Tuning the band gap of ZrO2 (Pca2_1) by strain along [001] under uniaxial stress

At which strain along [001] under uniaxial stress does the band gap of ZrO2 (Pca2_1) come to 3.81 eV, within 0.01 eV? We answer this with PBEsol calculations in VASP. Calculations are available only at -1.2, 0, +1.2 and +2.4 %.

A first run at 0 % returns 3.84 eV. The value is too high. One run cannot indicate the direction, so we add a second run at -1.2 %, which gives 3.88 eV. A straight line through the two most recent points meets the target near +0.9 %. The run at +1.2 %, the nearest possible setting, yields 3.81 eV. The result meets the target of 3.81 eV within the tolerance, ending the search after three runs.